We look for the strain along [100] under uniaxial stress at which the volume per atom of HfTi3 (Imm2) reaches 18.924 Å³, within 0.020 Å³, and answer this with PET-MAD-S 1.6 calculations in UPET 0.3.1. At present the workflow accepts just the settings -2.4, -1.2, 0, +1.2 and +2.4 %.

At 0 %, the first calculation yields 18.825 Å³. The current value is too low, and stretching a crystal usually gives it more volume. The next run therefore uses +2.4 % and returns 19.006 Å³. The last two runs define a straight line that meets the target at roughly +1.3 %. We take +1.2 %, the nearest available setting, and obtain 18.924 Å³. This is within the tolerance, so the search ends.